Matching a target surface energy within a set of films with (11-20) faces

This search asks which of 9 films with (11-20) faces reaches a surface energy of 0.31 J/m², with a tolerance of 0.03 J/m². The calculations use LDA in CP2K and treat the candidates one by one. The table below lists the mean nearest-neighbour distance of all candidates, taken from calculations done earlier.

| candidate | crystal structure | film | mean nearest-neighbour distance (Å) |
|---|---|---|---|
| CoNiSi4(11-20) | R-3m | 7.6 Å | 2.279 |
| AlTlSeS(11-20) | R3m | 7.3 Å | 2.504 |
| ZnCdSe2(11-20) | P3m1 | 8.3 Å | 2.434 |
| Ga2SbP(11-20) | P3m1 | 4.1 Å | 2.350 |
| SiGe2Pb(11-20) | P3m1 | 6.3 Å | 2.456 |
| AlGaB2N4(11-20) | P3m1 | 7.2 Å | 1.588 |
| Zn3Cd2Se2S3(11-20) | R3m | 7.9 Å | 2.329 |
| Si3Ge2C(11-20) | P3m1 | 7.2 Å | 2.112 |
| GeSnTeSe(11-20) | R3m | 4.2 Å | 2.646 |

To choose among the candidates, we rely on earlier results for films with (11-20) faces. In those, a larger mean nearest-neighbour distance has mostly been accompanied by a lower surface energy. We begin with ZnCdSe2(11-20), whose surface energy comes out as 0.38 J/m². This is too high, so we next try a crystal with a larger mean nearest-neighbour distance: SiGe2Pb(11-20), whose mean nearest-neighbour distance is 2.456 Å. It gives 0.90 J/m². The result for SiGe2Pb(11-20) has moved away from the target, against our rule of thumb, which shows that the mean nearest-neighbour distance is not all that matters. We continue the search from here. Since the result is too high, the next candidate should have a larger mean nearest-neighbour distance. GeSnTeSe(11-20), at 2.646 Å, gives 0.34 J/m². So this is the crystal we were looking for, with a result close enough to 0.31 J/m². The search took three runs.